For Sr2TiSnO6 (P4/mmm), at which strain along [100] under uniaxial stress does the band gap come to 2.916 eV within 0.005 eV? This is settled by PBE calculations in CP2K 2026.2. The geometries used here come from an earlier relaxation with PBEsol. Runs can only be done at -0.5, 0, +0.5 and +1 %. Nothing in between is available.

The first run, at 0 %, gives 2.901 eV. As the value is too low and a single run gives no direction, the next run is at +0.5 %. It comes out at 2.869 eV. Moving that way took us away from the target. At -0.5 %, on the other side, the result is 2.925 eV. No setting hits the target. -0.5 % and 0 % are neighbours and 2.916 eV lies between their results, but neither is within the tolerance. Closest is -0.5 % at 2.925 eV. A straight line between the two reaches 2.916 eV at about -0.31 %.